Calculations with MACE-MPA-0 in MACE 0.3.16 are run on one candidate at a time to find which of 13 crystals of space group I4mm that contain silicon has a maximum zone-centre phonon frequency without LO shift of 320.90 cm⁻¹, within 6.00 cm⁻¹.

Earlier calculations give the following bulk modulus for each candidate.

| candidate | bulk modulus (GPa) |
|---|---|
| CoIrRuSi6 | 171.27 |
| BaGaNi2Si | 47.65 |
| Pt3IrSi4 | 195.84 |
| VW4Si9Ge | 264.40 |
| CoNiPtSi6 | 159.95 |
| Pt4SiGe3 | 159.10 |
| BaPdSiGe2 | 65.15 |
| Pd4SiGe3 | 111.63 |
| CoPt3Si4 | 203.24 |
| Ta2VSiC2 | 235.86 |
| Ni4SiGe3 | 141.40 |
| HfWSi | 173.85 |
| WSiGe | 213.58 |

Among crystals of space group I4mm that contain silicon, a higher bulk modulus has mostly gone with a higher maximum zone-centre phonon frequency without LO shift in earlier results. The choice follows this.

The search starts with BaPdSiGe2, which gives 255.75 cm⁻¹. That is too low. The next candidate has a higher bulk modulus: Pd4SiGe3 (111.63 GPa), which gives 285.33 cm⁻¹. Drawing a straight line through the last two points gives a bulk modulus of roughly 167.52 GPa. Nearest among the rest is CoIrRuSi6 (171.27 GPa), yielding 344.57 cm⁻¹. A straight line through the last two results puts the target at a bulk modulus of about 147.44 GPa. Of those left, Ni4SiGe3 comes nearest (141.40 GPa) and gives 336.10 cm⁻¹. Search closed without a match. On the results so far and the rule guiding the search, the wanted crystal should have a bulk modulus between 111.63 GPa and 141.40 GPa, but none of the untried candidates falls within that range. The nearest result was that of Ni4SiGe3, at 336.10 cm⁻¹.